The question here is which of 12 crystals that contain manganese has a volume per atom of 10.75 Å³, within 0.20 Å³. The volume per atom is calculated one candidate at a time with PBEsol in the unnamed code.

The following table gives the mean atomic mass of all candidates, which is known beforehand.

<table>
<tr><th>candidate</th><th>mean atomic mass (u)</th></tr>
<tr><td>MnNiSb6 (C2/m)</td><td>105.52</td></tr>
<tr><td>Mn2CoIrGe2 (P-6m2)</td><td>84.38</td></tr>
<tr><td>Mn2GaCo4Sn (R-3m)</td><td>66.76</td></tr>
<tr><td>MnW (CsCl type)</td><td>119.39</td></tr>
<tr><td>MnMoB4 (Pmmm)</td><td>32.35</td></tr>
<tr><td>MnFeP2 (Cm)</td><td>43.18</td></tr>
<tr><td>Mn2PCl (Cm)</td><td>44.08</td></tr>
<tr><td>MnFe3Ni7Pt5 (P2)</td><td>100.55</td></tr>
<tr><td>MnNiF6 (R-3)</td><td>28.45</td></tr>
<tr><td>MnCo (WC type)</td><td>56.94</td></tr>
<tr><td>MnFeCo2Ni4 (Pmm2)</td><td>57.93</td></tr>
<tr><td>MnBiO3 (R3)</td><td>62.38</td></tr>
</table>

Among crystals that contain manganese, a higher mean atomic mass has mostly been found together with a larger volume per atom in earlier results, so this helped decide which candidate to try next. MnBiO3 is calculated first, with a result of 11.88 Å³. The result lies above the target, so MnCo is tried next, as its mean atomic mass is lower (56.94 u). It gives 10.03 Å³. The result lies below the target, so MnFeCo2Ni4 is tried next, as its mean atomic mass is higher (57.93 u). It gives 10.68 Å³. With this value inside the tolerance, this crystal is the one that was looked for.